### Finding the biaxial strain in the (0001) plane that gives SiO2 (P6_222) a chosen band gap

Calculations with GLLB-SC in GPAW locate the biaxial strain in the (0001) plane at which the band gap of SiO2 (P6_222) comes to 9.594 eV, accepting a deviation of 0.006 eV. The structures come from a prior relaxation with PBE. We compute this quantity only at -1.2, 0, +1.2 and +2.4 %.

The first run, at +1.2 %, gives 9.531 eV. This is too low, and a single run does not show which way to go, so we add a second run at -1.2 %, which gives 9.613 eV. With the target between the values at -1.2 % and +1.2 %, the next run goes to 0 %. It yields 9.597 eV. The result meets the tolerance, and no further runs are needed.